Out of 12 crystals of space group Cmmm, one with a maximum zone-centre phonon frequency without LO shift of 342 cm⁻¹ is wanted, within 20 cm⁻¹. The maximum zone-centre phonon frequency without LO shift of each candidate is calculated separately, with PBE in the unnamed code. The table below lists the volume per atom of every candidate, taken from earlier calculations.

```
candidate   volume per atom (Å³)
HfSnO4                    12.746
Pb4SeS3                   27.848
HfGeO4                    11.332
YIn3N4                    13.477
Ti2Sn3O10                 11.811
Ba2SrSn3O9                14.321
NbSi                      15.896
ScNbO4                    12.109
In3Sn                     27.633
YGa3N4                    11.110
YAl3N4                    10.149
Nb2Se5                    29.934
```

Among crystals of space group Cmmm, a larger volume per atom has mostly gone together with a lower maximum zone-centre phonon frequency without LO shift in earlier results, and the search uses this to choose the next candidate. The first candidate is YIn3N4, and its maximum zone-centre phonon frequency without LO shift comes out at 545 cm⁻¹. Since the value is too high, the next choice is NbSi, with a larger volume per atom of 15.896 Å³. The result is 394 cm⁻¹. This is too high, so the next candidate has a larger volume per atom: In3Sn, whose volume per atom is 27.633 Å³. It gives 106 cm⁻¹. Summary of the search: no match was found. The volume per atom of the wanted crystal is expected to lie between 15.896 Å³ and 27.633 Å³, based on the values obtained so far and the selection rule. The untried candidates all fall outside this range. The closest computed value is 394 cm⁻¹, for NbSi.